The formation energy of 13 crystals of space group P4mm is calculated one by one with MACE-MPA-0 in MACE until one comes to -0.84 eV/atom within 0.10 eV/atom.

The following values of mean nearest-neighbour distance come from earlier calculations on the candidates.

| candidate | mean nearest-neighbour distance (Å) |
|---|---|
| LiSnS3 | 2.4962 |
| Fe2NiPt | 2.5774 |
| BaTiO3 | 2.0958 |
| ScNb3Al12 | 2.7641 |
| MgCd2SnO4 | 2.1549 |
| Hf2ZnPt | 2.7979 |
| TaNbP2O10 | 1.6144 |
| Ta3Ru3N4 | 2.1231 |
| ZrRuPb2O6 | 2.1369 |
| LiSnO3 | 2.0592 |
| Sr2ZrSnO6 | 2.2115 |
| Sr2Pd4SbAs2P | 2.7026 |
| CuBiO2 | 2.1202 |

The candidates are crystals of space group P4mm. Earlier results for crystals of space group P4mm indicate that a larger mean nearest-neighbour distance mostly comes with a higher formation energy, and this guides which candidate is tried. The search begins with Ta3Ru3N4, whose formation energy comes out at -0.56 eV/atom. This is too high, so a crystal with a smaller mean nearest-neighbour distance is next: BaTiO3, with 2.0958 Å. It gives -3.23 eV/atom. This is too low, so a crystal with a larger mean nearest-neighbour distance is next: CuBiO2, with 2.1202 Å. It gives -0.88 eV/atom. This crystal is the one that was looked for. No further candidates are checked.